### A search among crystals with the Heusler structure for a chosen Young's modulus

I searched 11 crystals with the Heusler structure for a Young's modulus of 260.1 GPa, allowing 7.0 GPa. The calculations were made with r2SCAN in the unnamed code, one candidate after another. From earlier calculations, the volume per atom of every candidate is already known. The values are as follows.

```
candidate  volume per atom (Å³)
MnNi2Sn                   13.64
Ti2VPt                    15.19
Ac2ZnPb                   33.29
ZnNi2Ge                   11.80
Mg2ZnAg                   17.70
RuWGe2                    14.41
MnGaCo2                   11.43
Al2CuRh                   13.15
TaNb2W                    17.35
Ti2TaW                    16.55
AlFeCo2                   11.32
```

Among crystals with the Heusler structure, a larger volume per atom has mostly gone together with a lower Young's modulus in earlier results, and this guided the search. Starting with Ac2ZnPb, I obtained a Young's modulus of 45.3 GPa. To bring the value up, the next crystal needed a smaller volume per atom. I took Ti2TaW, with 16.55 Å³, and the result was 87.1 GPa. That is too low, so I took a crystal with a smaller volume per atom next: MnGaCo2, with a volume per atom of 11.43 Å³. It gave 258.5 GPa. This is the crystal I was looking for, so the search ends here.